# Locating the share of Os replaced by Co at which AlOs (CsCl type) reached the desired linear thermal expansion coefficient at 300 K

The question was at which share of Os replaced by Co the linear thermal expansion coefficient at 300 K of AlOs (CsCl type) would reach 9.5 ×10⁻⁶/K, within 0.1 ×10⁻⁶/K. Calculations with PET-OMAD-S in UPET were used to answer it. Only the settings 0, 25, 50, 75 and 100 % were open to calculation.

The value obtained in the first run, at 25 %, was 7.5 ×10⁻⁶/K. As the result lay below the target and the direction was not yet known, a second run was made at 50 %. This gave 8.1 ×10⁻⁶/K. Moving further in the same direction, to 75 %, gave 8.6 ×10⁻⁶/K, since the last step had not gone far enough. Since the last step had moved toward the target without reaching it, the search went on to 100 %. This gave 9.6 ×10⁻⁶/K. This was within the tolerance: 100 % gave 9.6 ×10⁻⁶/K, and the target of 9.5 ×10⁻⁶/K was reached after four runs. Exactly 9.5 ×10⁻⁶/K would have required a setting of about 97.5 %, as interpolated between the runs.

For reference, every run of this search is collected below in chronological order.

```json
[
  {"share replaced (%)": 25, "linear thermal expansion at 300 K (×10⁻⁶/K)": 7.5},
  {"share replaced (%)": 50, "linear thermal expansion at 300 K (×10⁻⁶/K)": 8.1},
  {"share replaced (%)": 75, "linear thermal expansion at 300 K (×10⁻⁶/K)": 8.6},
  {"share replaced (%)": 100, "linear thermal expansion at 300 K (×10⁻⁶/K)": 9.6}
]
```